The aim is to find the pressure at which NiCuTeSe (R3m) has a density of 8.240 g/cm³, within 0.040 g/cm³. The runs use PET-MAD-S 1.6 in UPET. Runs can be made at 0, 4, 8 and 12 GPa only.

At 0 GPa, the first result is 7.643 g/cm³.

The result so far was too low. Since pressure raises the density, the next run used 8 GPa. It gave 8.228 g/cm³.

The value is within the tolerance of the target, so the search stopped.